The task is to find, among 11 crystals that contain carbon, a crystal whose maximum zone-centre phonon frequency without LO shift is 362.5 cm⁻¹, to within 10.0 cm⁻¹. Each candidate is calculated in turn with PET-OMat-S in UPET. The table below lists the mean nearest-neighbour distance of each candidate, taken from earlier calculations.

\begin{tabular}{lrr}
\hline
candidate & structure & mean nearest-neighbour distance (Å) \\
\hline
NbMoCN & P3m1 & 2.21 \\
HfTaVC3 & P3m1 & 2.19 \\
ZrTiMoC & P-6m2 & 2.37 \\
Ru4SiC3 & R3 & 2.03 \\
Mn3AlC & Pm-3m & 2.06 \\
In2TeC & R3m & 2.39 \\
ZrHf2CN2 & I4/mmm & 2.28 \\
InC & rock salt & 2.41 \\
LiInB2C2 & P-3m1 & 1.94 \\
ZrAl2W3C2 & P3m1 & 2.31 \\
Ta3Si3Ge5C & P3m1 & 2.33 \\
\hline
\end{tabular}

The choice is guided by earlier results for crystals that contain carbon. In these, a larger mean nearest-neighbour distance mostly comes with a lower maximum zone-centre phonon frequency without LO shift.

For the first candidate, ZrTiMoC, the maximum zone-centre phonon frequency without LO shift is 584.7 cm⁻¹. Too high. InC, with a larger mean nearest-neighbour distance of 2.41 Å, comes next. It yields 369.5 cm⁻¹. With this result the search ends: this crystal is the one that was looked for.